We seek the share of N replaced by C that brings the lattice parameter a of ZrN (NiAs type) to 3.197 Å. The tolerance is 0.009 Å. Calculations use PBEsol in the unnamed code. Calculations are available only at 0, 33.3, 66.7, 83.3 and 100 %.

The search begins at 0 %, with a result of 3.163 Å. The search began at an end of the available settings. That result falls short of the target. The next candidate is 66.7 %, on the only side left. It yields 3.243 Å. A straight line through the last two runs reaches the target at about 28 %. The nearest available setting is 33.3 %. It gives 3.193 Å. It matches the target of 3.197 Å within the tolerance. No further runs are needed.